Searching crystals that contain germanium for a wanted mean nearest-neighbour distance

The aim is to find, among 11 crystals that contain germanium, one with a mean nearest-neighbour distance of 2.111 Å, within 0.030 Å. We calculate the mean nearest-neighbour distance for one candidate at a time with PBEsol in VASP 6.6.1.

The table below gives the known mean atomic mass of each candidate.

| candidate | structure | mean atomic mass (u) |
|---|---|---|
| GeSn | P-3m1 | 95.7 |
| BaGeO3 | P2_12_12_1 | 51.6 |
| Ti3Co2PtSi2Ge | Amm2 | 65.0 |
| PdPt3Si3Ge | Pm | 106.1 |
| Si5Ge5C2 | Pm | 44.0 |
| K2Ag2SiGeO6 | C2 | 40.9 |
| Ti3GeO8 | R3m | 28.7 |
| CdAu2GeSe4 | Amm2 | 111.9 |
| Ge4Te3S | Pm | 88.2 |
| MgGeN2 | P3m1 | 31.2 |
| SiGe5 | P2_1 | 65.2 |

For crystals that contain germanium, earlier results point to a rule: a higher mean atomic mass usually means a larger mean nearest-neighbour distance. That guides the choice of candidates.

We start with BaGeO3, which gives 1.923 Å. The result is below the target, so the next candidate should have a higher mean atomic mass. SiGe5, with 65.2 u, comes out at 2.446 Å. From the last two results, a straight line suggests a mean atomic mass of roughly 56.5 u. We try Ti3Co2PtSi2Ge (65.0 u), the nearest remaining, and get 2.397 Å. No match this time. For the target (2.111 Å), the results and the selection rule point to a mean atomic mass somewhere between 51.6 u and 65.0 u, and none of the candidates left to try lies there. Closest so far: BaGeO3, with 1.923 Å.